We want the biaxial strain in its plane at which GeS (single layer) has a minimum direct gap of 2.49 eV, give or take 0.02 eV. I used HSE06@PBE in GPAW 26.7.0 to find it. Before these calculations, the structures were relaxed with PBE. The settings available to me are -3, -1.5, 0, +1.5 and +3 %, and nothing in between.

I started at 0 %. That gives 2.60 eV. This is too high. I needed a second point to see the direction. At -3 % I get 2.36 eV. A straight line through the last two runs reaches the target at about -1.4 %. The nearest available setting is -1.5 %, which gives 2.48 eV. That result meets the target within the tolerance. No further runs are needed.